Using PBE in VASP, we look for the strain along [001] under uniaxial stress at which the maximum atomic spin moment of MnFe3 (C2/m) comes to 1.97 μB, with a tolerance of 0.01 μB. For this question, the available settings are 0, +1.5, +3 and +4.5 %, and we cannot compute any values in between.

We begin with a run at 0 %, which gives 1.87 μB.

I start at one end of the range, and the result falls short. This leaves settings on one side only. With +1.5 %, the value becomes 1.92 μB.

A linear estimate from the last two points puts the target at about +3.0 %. The closest setting available is +3 %, and it yields 1.97 μB.

Since the value is within the tolerance, the search ends.